The question now is at which biaxial strain in the (0001) plane the band gap of LaAl2BiO6 (R32) reaches 2.578 eV, to within 0.009 eV. I answer it with PBEsol calculations in the unnamed code. Keep in mind that the only settings I am able to compute are -1, 0, +1 and +2 %.

I begin at -1 %, which gives 2.753 eV. My first run used a setting at one end of the range, and the value came out too high. That leaves settings on one side only, so I try +1 % next, which gives 2.646 eV. Drawing a straight line through the last two results, I expect the target near +2.3 %. I take the closest available setting, +2 %, and get 2.579 eV. That meets the target 2.578 eV within the tolerance, and I stop.